### Adjustment of thickness of a film with (11-20) faces to reach the required minimum direct gap of Al2PN (P3m1)

For Al2PN (P3m1), the thickness of a film with (11-20) faces is varied until the minimum direct gap equals 2.42 eV within 0.02 eV. Each run is an HSE06 calculation in Quantum ESPRESSO. The crystal structures were relaxed beforehand with a different method, r2SCAN. Only the settings 3.5, 5.2, 6.9 and 8.6 Å can be run.

Starting at 8.6 Å, the calculation gives 1.98 eV. The extreme setting used first gave a value below the target, so the search continues on one side only, with 5.2 Å. The result is 2.47 eV. With the target between the results at 5.2 Å and 8.6 Å, the intermediate setting 6.9 Å is run next and gives 2.42 eV. The target of 2.42 eV is met within tolerance, and the search stops here.